At what thickness of a film with (110) faces does the band gap of InN (zinc blende) reach 0.32 eV, within 0.04 eV? Calculations with PBE in Quantum ESPRESSO 7.5 answer this. Calculations can be done for 3.6, 7.1, 10.7 and 14.3 Å and for no other setting.

At 3.6 Å, the result is 1.15 eV. The result is too high, and the first run sat at the edge of the range. So only one direction is left. Running 10.7 Å gives 0.41 eV. The last step went the right way, but not far enough. We go further, to 14.3 Å, and get 0.30 eV. Close enough to the target of 0.32 eV. The search ends after three runs.